Goal: the share of S replaced by Se at which the band gap of Sb2S3 (single layer) reaches 1.694 eV, within 0.020 eV. Calculations use HSE03 in VASP. Structures come from an earlier relaxation with PBEsol. Calculations can be done for 0, 16.7, 66.7, 83.3 and 100 % and for no other settings.

First setting 83.3 %. The value comes out as 1.435 eV. The value lies below the target. A second run at 100 % should show the direction. It gives 1.338 eV. A straight line through the last two runs reaches the target at about 39 %. The nearest available setting is 16.7 %. It gives 1.680 eV. This is within the tolerance. The search ends here.

Each run from the steps above is listed here. The order is the order of the runs.

```json
[
  {"share replaced (%)": 83.3, "band gap (eV)": 1.435},
  {"share replaced (%)": 100, "band gap (eV)": 1.338},
  {"share replaced (%)": 16.7, "band gap (eV)": 1.680}
]
```